Dependence of the minimum direct gap of GaIn3O6 (R3) on biaxial strain in the (0001) plane

We searched for the biaxial strain in the (0001) plane at which the minimum direct gap of GaIn3O6 (R3) equals 1.505 eV to within 0.005 eV. All runs used PBEsol as implemented in Quantum ESPRESSO 7.5. The accessible settings are restricted to -3, -2, -1 and 0 %.

The starting point was -3 %, which gave 1.522 eV.

The search began at an extreme setting. That run gave a value above the target. All remaining candidates therefore lie on one side. The next run, at -1 %, gives 1.475 eV.

A linear estimate from the last two runs places the target near -2.3 %. We used the nearest available setting, -2 %, and obtained 1.506 eV.

This meets the tolerance. In total, the search required three runs.

The table below lists all runs described above in the order in which they were performed.

```
strain (%)  minimum direct gap (eV)
-3                            1.522
-1                            1.475
-2                            1.506
```